### Log: screening crystals that contain titanium by band gap

I am searching 9 crystals that contain titanium for a band gap of 2.446 eV, within 0.100 eV, calculating one candidate at a time with optB88-vdW in CP2K. Here is the mean nearest-neighbour distance of each candidate, as known from earlier work:

| candidate | structure | mean nearest-neighbour distance (Å) |
|---|---|---|
| HfTiN2 | P-6m2 | 2.1877 |
| BaTiO3 | R3m | 2.0682 |
| TiRu | CsCl type | 2.6647 |
| TiO2 | P6_222 | 1.8194 |
| TiTaSi2Ge2 | F222 | 2.6050 |
| Hf2Ti2BrN4Cl3 | Pm | 2.2049 |
| HfTiO4 | R-3m | 2.1046 |
| Ti2SiGe | C2/m | 2.6168 |
| Ti3GeO8 | P3m1 | 1.7872 |

Previous results for crystals that contain titanium link a larger mean nearest-neighbour distance with a smaller band gap in most cases, and I choose the next candidate with that in mind.

I started with Ti3GeO8 and got 3.427 eV. To bring the value down I chose BaTiO3, whose mean nearest-neighbour distance of 2.0682 Å is larger. Its result is 2.425 eV. Good enough: this crystal meets the target, and it took two runs.